Share of Sn replaced by Ge and the formation energy of Sn2Sb (P2)

The share of Sn replaced by Ge is sought at which the formation energy of Sn2Sb (P2) comes to 0.162 eV/atom, to within 0.006 eV/atom. Runs use PET-OMAD-S with UPET 0.3.1. The answer is limited to the computed settings, which are 0, 12.5, 62.5, 87.5 and 100 %.

Starting at 12.5 %, the run gives 0.035 eV/atom.

Since the result falls short of the target and a single run cannot show the direction, 0 % is tried next. The result is 0.010 eV/atom.

A straight line through the last two runs reaches the target at about 76 %. The nearest available setting, 87.5 %, gives 0.165 eV/atom.

This is within the tolerance of the target, and the search ends after three runs.